At which strain along [1-100] under uniaxial stress does the uniaxial stress of LaPt5 (P6/mmm) come to -1.57 GPa, within 0.30 GPa? Runs with optB88-vdW in CP2K were made to find out. The set of settings was fixed in advance at -1.6, -0.8, +0.8 and +1.6 %, so runs could be made at these values only.

The run at +0.8 % came first and gave 1.40 GPa. Because more stretching needs more tensile stress and the value so far was too high, the setting -1.6 % was tried next. It gave -3.08 GPa. The last two runs, joined by a straight line, met the target near -0.79 %. The next run used -0.8 %, as near as was available, and gave -1.49 GPa. This was within the tolerance, and the search ended after three runs.